The question was at which biaxial strain in the (100) plane the strain normal to the plane of Ge2TeS (Pm) reaches -0.4 %, within 0.1 %. We answered it with PET-OMat-S calculations in UPET 0.3.1. Calculations could be set up at -1.6, -0.8, +0.8 and +1.6 % and at no other settings.

Starting at +1.6 %, we obtained -1.0 %.

Because a crystal that is stretched in a plane usually gets thinner across it and the last result was too low, the next setting followed directly: +0.8 %. Its run gave -0.5 %.

That result met the target of -0.4 %, and no further runs were made.